This search aims to find which of 10 crystals of space group Pm reaches a band gap of 1.40 eV, to within 0.10 eV. The calculations use PW91 in Quantum ESPRESSO 7.5, one crystal after another. All values refer to crystal structures that were relaxed beforehand with PBEsol. The mean atomic mass of all candidates is already available and is shown below.

```
candidate	mean atomic mass (u)
Al2GaInP4	45.30
In4Sb2AsP	101.09
Si2GeSn3N8	42.64
PdPt3Si3Ge	106.07
AlGaIn2N4	47.80
Ga3AlN4	36.52
Si5GeN8	23.22
YAlGa2N4	38.92
Ni3PtSi4	60.44
ZrHf4TiN4	90.91
```

Among crystals of space group Pm, the mean atomic mass and the band gap tend to move in opposite directions in earlier results, so a higher mean atomic mass points to a smaller band gap. This helps decide where to look. The search starts with Ga3AlN4, which gives 2.45 eV. The value lies above the target. A higher mean atomic mass is needed, and Ni3PtSi4, with 60.44 u, gives 0.00 eV. A straight line through the last two results puts the target at a mean atomic mass of about 46.77 u. Of the crystals left, AlGaIn2N4 comes closest with 47.80 u, and it gives 0.97 eV. Following a straight line through the last two points leads to a mean atomic mass of about 42.20 u. The best match left is Si2GeSn3N8, with 42.64 u, and the calculation returns 1.39 eV. With that, the target of 1.40 eV is met within the tolerance, and the search has found its crystal after four runs.